# Tuning the density of states near the Fermi level of La (P6_3/mmc) by pressure

This search looks for the pressure that gives La (P6_3/mmc) a density of states near the Fermi level of 1.40 states/eV per atom, within 0.01 states/eV per atom. All runs use PBEsol in SIESTA. The choice is limited to 0, 0.5, 1, 1.5 and 2 GPa. Runs at other settings are not possible.

Starting point: 0 GPa. Result: 1.44 states/eV per atom.

An extreme setting was used for the first run. The value it gave was too high. The search can only move one way from there. 1 GPa came next. It gave 1.40 states/eV per atom. This is close enough. The search is complete after two runs.